We look for a mean nearest-neighbour distance of 1.645 Å, within 0.020 Å, among 13 crystals that contain oxygen. Each candidate is calculated in turn with r2SCAN+D3(BJ) in VASP. We already have the mean atomic mass for all candidates, as listed here.

```
candidate  structure  mean atomic mass (u)
CsLaGe2O6     P4/mmm                 51.31
CsAgO           Cmcm                 85.59
Sn2H2O3          R-3                 41.06
P2O3           Fd-3m                 21.99
PtO2       CdI2 type                 75.69
MgGeO3          Pnma                 28.99
SiO2          P6_222                 20.03
CO2             Cmce                 14.67
CaSbAsO6        P312                 36.97
CuSiO3          Pmma                 27.93
ZnGeO3           R3m                 37.20
CdAl2O4       spinel                 32.91
Si2H2O3          R-3                 15.17
```

Earlier results for crystals that contain oxygen show that those with a higher mean atomic mass mostly have a larger mean nearest-neighbour distance. This guides the choice of the next candidate. First calculated: ZnGeO3, giving 1.909 Å. Too high, so a lower mean atomic mass is wanted next. SiO2, with 20.03 u, gives 1.606 Å. A linear estimate through the last two points gives a mean atomic mass of about 22.24 u. The remaining crystal closest to that is P2O3, at 21.99 u. It comes out at 1.651 Å. This crystal is the one that was looked for, so the search stops here.